We look for the biaxial strain in the (10-10) plane at which Ag5Sn (R32) has a volume per atom of 18.55 Å³, within 0.05 Å³, using r2SCAN calculations in the unnamed code. Calculations are available only at the following settings: 0, +1.2, +2.4 and +3.6 %.

The first run, at 0 %, gives 18.23 Å³.

So far the result is too low. It is known that stretching a crystal usually gives it more volume. The search therefore continues with +1.2 % and obtains 18.43 Å³.

Drawing a straight line through the last two results puts the target near +1.9 %. At the nearest setting, +2.4 %, the result is 18.66 Å³.

Between the neighbouring settings +1.2 % and +2.4 % the result passes the target value of 18.55 Å³, but neither lies within the tolerance. The best available setting is +2.4 %, which gives 18.66 Å³. Interpolating linearly puts the target at about +1.8 %.